Matching a target band gap among crystals that contain zinc

Among 10 crystals that contain zinc, a crystal with a band gap of 0.989 eV, within 0.100 eV, was sought. Candidates were calculated one after another with PBE in VASP. Before the search, the mean nearest-neighbour distance of each candidate was known from earlier calculations. The values were these.

| candidate | mean nearest-neighbour distance (Å) |
|---|---|
| ZnHg5Se5S (Pm) | 2.6128 |
| Zn2HgSeS2 (P3m1) | 2.4413 |
| LiZnAsO4 (I-4) | 1.8075 |
| ZnCdSn4O6 (Cm) | 2.1650 |
| Zn3TeSeS (Cm) | 2.4378 |
| MgZnTe2O8 (P2) | 1.9433 |
| Zn2Ni3Pt (C2/m) | 2.5646 |
| Zn5PbSe3S3 (P3m1) | 2.4486 |
| RbZn2BCl2O3 (R32) | 1.9318 |
| Zn3Al2Pd3 (Pmm2) | 2.6704 |

Since earlier results for crystals that contain zinc had mostly paired a larger mean nearest-neighbour distance with a smaller band gap, this relation was used to pick the next candidate.

First, LiZnAsO4 was calculated, giving 2.987 eV. A result that high called for a larger mean nearest-neighbour distance. The next candidate, ZnCdSn4O6, with a mean nearest-neighbour distance of 2.1650 Å, gave 1.003 eV. The result matched the target of 0.989 eV within the tolerance, so this crystal was the one sought.